# Which strain along [111] under uniaxial stress puts the longitudinal speed of sound of BP (zinc blende) where we want it

The question is at which strain along [111] under uniaxial stress the longitudinal speed of sound of BP (zinc blende) reaches 11.42 km/s, within 0.01 km/s. I answered it with PBEsol calculations in Quantum ESPRESSO. The choice is limited to -1, 0, +1 and +2 %, so any answer has to be one of those.

The run at 0 % is the starting point, and it yields 11.35 km/s. Too low, but a single run doesn't show the trend. A second run at -1 % gives 11.42 km/s. So -1 % does it, with 11.42 km/s. That took two runs in total.